Matching a wanted minimum direct gap within crystals that contain silver

Among 11 crystals that contain silver, we seek one whose minimum direct gap equals 2.50 eV within 0.10 eV, evaluating the candidates one after another with mBJ in VASP 6.6.1. The crystal structures used here had been relaxed beforehand with a different method, PBE.

The following table collects the mean atomic mass, which is known in advance for all candidates.

| candidate | structure | mean atomic mass (u) |
|---|---|---|
| AgBiS2 | R-3m | 95.24 |
| K2AgSb | Cmcm | 76.96 |
| Ag3BO3 | R-3c | 54.63 |
| ZnAg2O2 | P2_1/c | 62.62 |
| YAgF4 | R-3m | 45.46 |
| Ag2CO3 | C2/m | 45.96 |
| Ag3PSe3 | R3c | 84.50 |
| ZnAgP2HO7 | P-1 | 29.02 |
| TaNbAg2O6 | R-3 | 58.56 |
| Li6AgBiO6 | R-3m | 32.46 |
| LuAgF4 | R-3m | 59.81 |

Among crystals that contain silver, a higher mean atomic mass has mostly gone with a smaller minimum direct gap in earlier results, which helped direct the search.

The first candidate is Ag3BO3, whose minimum direct gap comes out as 1.76 eV. To raise the result, we choose a crystal with a lower mean atomic mass, YAgF4 at 45.46 u, which gives 5.10 eV. To bring the result down, we choose a crystal with a higher mean atomic mass, Ag2CO3 at 45.96 u, which gives 2.45 eV. Since this result lies within the tolerance, the crystal is the one sought, and no further candidates were needed.